We have 12 crystals of space group Cm, and we want to find one with a formation energy of -0.507 eV/atom, within 0.050 eV/atom. The formation energy is calculated with HSE06 in VASP, one candidate at a time. The table below lists the volume per atom of each candidate, known from earlier calculations.

| candidate | volume per atom (Å³) |
|---|---|
| InBiO3 | 16.4 |
| Mg5TeSe2S2 | 20.3 |
| Ge2Bi2Te5 | 33.0 |
| GaBiO3 | 13.2 |
| Ga4Te2Se3S | 28.7 |
| LaLu3Y2O9 | 13.8 |
| GaAgHg2SeS3 | 24.7 |
| Mg2TeS | 27.6 |
| Al4Sb2AsP | 25.2 |
| Mg4TeS3 | 25.1 |
| Sc3Al4GaN8 | 11.9 |
| Ag2HgSiTe2SeO | 27.4 |

When we choose among the candidates, a pattern from earlier results helps. In crystals of space group Cm, those with a larger volume per atom mostly also have a higher formation energy. We begin the search with GaBiO3. The result is -1.557 eV/atom. Since the value is too low, a crystal with a larger volume per atom is chosen next. This is Mg5TeSe2S2, with 20.3 Å³, and it gives -1.334 eV/atom. Too low. So the next pick has a larger volume per atom. Ag2HgSiTe2SeO, with 27.4 Å³, gives -0.483 eV/atom. Because this result is within the tolerance, this crystal is the one we were looking for.